# Finding the biaxial strain in the (001) plane that gives Rh (fcc) a target density of states near the Fermi level

For Rh (fcc), the biaxial strain in the (001) plane is varied until the density of states near the Fermi level comes to 1.323 states/eV per atom within 0.005 states/eV per atom. Runs use GPAW with PBEsol+SOC. All calculations use structures relaxed earlier with PBEsol. Each run must use one of the following settings: -1.6, -0.8, 0, +0.8 and +1.6 %.

The first run, at 0 %, gives 1.288 states/eV per atom. The value is too low. With only one run the direction is unknown, so the next run probes +0.8 % and gives 1.312 states/eV per atom.

The direction was right but the step too short. Going further, to +1.6 %, gives 1.339 states/eV per atom. Neither of the neighbouring settings +0.8 % and +1.6 % gives a result within the tolerance, although 1.323 states/eV per atom lies between their results. The nearer result is that of +0.8 %, 1.312 states/eV per atom. The target would be reached at about +1.13 % on a straight line between them.

The table below lists all runs described above, in the order in which they were made.

| strain (%) | DOS within 0.2 eV of the Fermi level (states/eV per atom) |
|---|---|
| 0 | 1.288 |
| 0.8 | 1.312 |
| 1.6 | 1.339 |